We look among 14 crystals of space group P6_3mc for one with a maximum atomic spin moment of 6.77 μB, within 0.10 μB. The candidates are calculated one after the other with PBE+U, using VASP.

The following table shows the volume per atom of the candidates, as found in earlier calculations.

| candidate | volume per atom (Å³) |
|---|---|
| Na3Eu3GaAs4 | 27.50 |
| Cs6MnO4 | 29.27 |
| Na6MnO4 | 14.18 |
| Mn3SnO8 | 11.53 |
| K6MnO4 | 19.89 |
| K6FeO4 | 21.49 |
| Ba3Fe2WO9 | 14.05 |
| Sr3MnRu2O9 | 13.00 |
| Li2Mn3TeO8 | 11.22 |
| MnZnCr3O8 | 11.16 |
| Mg2Cr3O8 | 10.82 |
| NbMn3Cu2O8 | 11.50 |
| La4Eu3Pd3 | 32.44 |
| Rb6MnO4 | 23.07 |

Earlier results for crystals of space group P6_3mc show that those with a larger volume per atom mostly have a larger maximum atomic spin moment. This guides the choice of the next candidate.

1. We start with Sr3MnRu2O9. Its maximum atomic spin moment is 4.26 μB.
2. Since the value falls short of the target, the next candidate should have a larger volume per atom. This is Cs6MnO4, at 29.27 Å³, which yields 4.49 μB.
3. The result is below the target. We therefore move to a larger volume per atom and take La4Eu3Pd3 (32.44 Å³), which gives 6.80 μB.

That matches the target, 6.77 μB, and the search ends here.